The aim was to find which of 13 crystals that contain germanium had a Debye temperature of 223 K, within 20 K. The Debye temperature was calculated with r2SCAN in the unnamed code, one candidate at a time.

Before the search, the mean nearest-neighbour distance of each candidate was known from earlier calculations. The values were these.

```
candidate            mean nearest-neighbour distance (Å)
Ta4GeC3 (P-43m)                                    2.153
SiGe5N8 (I-4)                                      1.804
WMoSiGe3 (Amm2)                                    2.639
GeSnPb2Se4 (P4/mmm)                                3.013
GeC7 (P-43m)                                       1.649
Sr2HfGeO6 (Fm-3m)                                  2.090
CoGe2 (I4/mcm)                                     2.488
GePb4Te5 (R-3m)                                    3.194
Si3Ge (P3m1)                                       2.371
CoGe (CsCl type)                                   2.508
Ir4SiGe3 (R3)                                      2.521
GeSn (wurtzite)                                    2.649
V6GeSn (Pm-3)                                      2.403
```

Among crystals that contain germanium, a larger mean nearest-neighbour distance had mostly gone with a lower Debye temperature in earlier results, and the candidates were chosen accordingly.

1. First, Ir4SiGe3 was calculated, giving 291 K.
2. The value lay above the target. WMoSiGe3, with a larger mean nearest-neighbour distance of 2.639 Å, was calculated next and gave 546 K.
3. Against the rule of thumb, the result for WMoSiGe3 lay further from the target than before. The mean nearest-neighbour distance thus did not account for everything, and the search proceeded. A result that high called for a larger mean nearest-neighbour distance. The next candidate, GeSnPb2Se4, with a mean nearest-neighbour distance of 3.013 Å, gave 237 K.

The result matched the target of 223 K within the tolerance, so this crystal was the one sought.